The question considered here is which thickness of a film with (11-20) faces gives MgPbSeS (P-6m2) a mean nearest-neighbour distance of 2.67 Å, to within 0.01 Å. It is answered with PBEsol calculations carried out in VASP 6.6.1. The set of settings at which calculations were possible is limited to 3.9, 5.9, 7.9 and 9.9 Å.

Calculated at 5.9 Å, the value is 2.63 Å.
Being too low, the first value calls for a second run, since the appropriate direction cannot be inferred from one result. At 3.9 Å, the value is 2.61 Å.
As the last step led away from the target, the next setting, 7.9 Å, is chosen on the other side. It gives 2.64 Å.
The direction was correct but the step too small. A further run at 9.9 Å yields 2.67 Å.
This lies within the tolerance around the target of 2.67 Å, and the search ends after four runs.